This search determines which of 11 crystals of space group I-4m2 reaches an effective electron mass of 0.486 mₑ within 0.040 mₑ. The effective electron mass is obtained with PBEsol in the unnamed plane-wave code, for one candidate per run. Table: band gap of each candidate, taken from earlier calculations.

| candidate | band gap (eV) |
|---|---|
| Mg2Zn3SeS4 | 2.3 |
| Cd5TeSe4 | 0.4 |
| LuScTa2O8 | 4.0 |
| LuScNb2O8 | 3.6 |
| ZrHfSi2Se8 | 0.7 |
| ZnCd4Te4Se | 0.6 |
| AlGa2In2N5 | 0.8 |
| LaTa2AgO7 | 1.2 |
| YSc2Ga2N5 | 1.9 |
| LuScV2O8 | 2.7 |
| AlIn4As3P2 | 0.4 |

In earlier results for crystals of space group I-4m2, crystals with a larger band gap mostly also had a larger effective electron mass, and this is used to direct the search.

For AlIn4As3P2, the first crystal calculated, the effective electron mass comes out as 0.032 mₑ. Since the value falls short of the target, the search moves to a larger band gap. YSc2Ga2N5, at 1.9 eV, gives 0.809 mₑ. From a linear estimate, the target corresponds to a band gap near 1.3 eV. LaTa2AgO7, with 1.2 eV, is the nearest remaining choice and gives 0.503 mₑ. The result agrees with the target of 0.486 mₑ within the tolerance. This crystal is therefore the one sought, found after three runs.